## Computational search for a given elastic constant C33 in crystals of space group I-4m2 that contain phosphorus

From a set of 11 crystals of space group I-4m2 that contain phosphorus, a crystal with an elastic constant C33 of 87.0 GPa, within 2.0 GPa, is to be found by successive PBE calculations with VASP.

The mean nearest-neighbour distance of each candidate, as known from earlier calculations, is listed in the following table.

\begin{tabular}{lr}
\hline
candidate & mean nearest-neighbour distance (Å) \\
\hline
AlIn2As2P & 2.542 \\
Al2GaAs2P & 2.440 \\
AlGa4P5 & 2.383 \\
In5As2P3 & 2.608 \\
Ga3As2P & 2.443 \\
In3SbP2 & 2.651 \\
AlIn2SbP2 & 2.556 \\
Al3As2P & 2.439 \\
In3As2P & 2.637 \\
Al4GaP5 & 2.383 \\
Ga3AsP2 & 2.408 \\
\hline
\end{tabular}

The choice of candidates is guided by earlier results for crystals of space group I-4m2 that contain phosphorus, in which those with a larger mean nearest-neighbour distance mostly show a lower elastic constant C33.

The search begins with In5As2P3, for which an elastic constant C33 of 79.1 GPa is calculated. As the result is too low, AlIn2SbP2 is calculated next, its mean nearest-neighbour distance of 2.556 Å being smaller. It yields 77.7 GPa. The value obtained for AlIn2SbP2 does not follow the expected trend, suggesting that factors other than mean nearest-neighbour distance play a role. Further candidates are calculated. A smaller mean nearest-neighbour distance is sought next because the value is too low, and AlIn2As2P, with a mean nearest-neighbour distance of 2.542 Å, gives 85.9 GPa. This result is within the tolerance, so this crystal was identified as the one sought.